CsRbHfF6 (P3m1): setting the band gap by strain along [11-20] under uniaxial stress

Goal: find the strain along [11-20] under uniaxial stress at which CsRbHfF6 (P3m1) has a band gap of 7.18 eV within 0.01 eV, using PBE calculations in CP2K. At settings other than 0, +1, +2 and +3 %, no runs can be done.

Starting at 0 % yields 7.21 eV.

Too high: that was the outcome of the first run, made at the end of the available range. With the search now confined to one side, +1 % is tried next and gives 7.18 eV. This falls within the tolerance, so the search for 7.18 eV ends with two runs.